The search covers 15 crystals that contain zinc, with the goal of a Debye temperature of 361.5 K to within 10.0 K. Candidates are calculated one by one with PET-OMat-S as implemented in UPET 0.3.1.

The table lists each candidate together with its mean atomic mass, which is already known.

\begin{tabular}{lrr}
\hline
candidate & structure & mean atomic mass (u) \\
\hline
LiZnFe2As2 & Pmma & 56 \\
Zn8Te3Se4S & P3m1 & 78 \\
ZnAl4As4Se & R3m & 55 \\
ZnCo3F8 & P2/m & 33 \\
CaZn4Pd & Cmmm & 68 \\
MgZnCd2Se4 & Imm2 & 79 \\
MgMnZnN3 & Cc & 31 \\
MgZn3Te4 & P-43m & 91 \\
ZnSiAsP & Cc & 50 \\
ZnCdHgS3 & Cm & 79 \\
ZnCd5SeS5 & P31m & 72 \\
Zn2GeSnN4 & Pc & 47 \\
LaZn & CsCl type & 102 \\
Zn2Cd2SeS3 & P3m1 & 66 \\
HfZnO3 & R-3 & 58 \\
\hline
\end{tabular}

The choice is guided by earlier results for crystals that contain zinc, in which a higher mean atomic mass was mostly accompanied by a lower Debye temperature.

Starting with LaZn, the search obtains a Debye temperature of 186.1 K. The result lies below the target, so the search turns to CaZn4Pd, whose mean atomic mass of 68 u is lower. Its calculated value is 295.3 K. Drawing a straight line through the two most recent results points to a mean atomic mass near 47 u. Among the crystals left, Zn2GeSnN4, at 47 u, is nearest, and its result is 501.7 K. A linear estimate from the last two results suggests a mean atomic mass of roughly 61 u. The closest remaining candidate is HfZnO3 (58 u), which yields 280.0 K. The last two results, joined by a straight line, indicate a mean atomic mass of about 54 u. The next candidate is therefore ZnAl4As4Se, whose mean atomic mass of 55 u is closest, and the calculation gives 358.7 K. This is close enough to the target of 361.5 K, and the search among the crystals ends here.